**Selection by longitudinal speed of sound within crystals that contain sulfur**

Which of 11 crystals that contain sulfur has a longitudinal speed of sound of 7.55 km/s, to within 0.08 km/s? To answer this, candidates are calculated one after another with r2SCAN+rVV10, using VASP 6.6.1.

Earlier calculations provide the volume per atom for every candidate, as set out in the following table.

| candidate | structure | volume per atom (Å³) |
|---|---|---|
| SnS | NiAs type | 24.430 |
| Cd4Se3S | P3m1 | 27.726 |
| CdS | zinc blende | 25.135 |
| PbS | NiAs type | 26.592 |
| Mg2SeS | P-4m2 | 24.126 |
| HgS | zinc blende | 25.806 |
| Cd2SeS | P-4m2 | 26.842 |
| MgCdHgS3 | P3m1 | 24.424 |
| SnS | rock salt | 24.142 |
| ScS | NiAs type | 17.939 |
| SnS2 | Fd-3m | 23.101 |

Within crystals that contain sulfur, earlier results suggest that the longitudinal speed of sound is mostly lower where the volume per atom is larger. The candidates are chosen with this in mind. The search started from Mg2SeS, for which the calculated longitudinal speed of sound is 5.47 km/s. Since the value falls short of the target, the next candidate was chosen with a smaller volume per atom. This is ScS, at 17.939 Å³, and the result was 7.52 km/s. The result matches the target of 7.55 km/s, so this is the crystal that was looked for.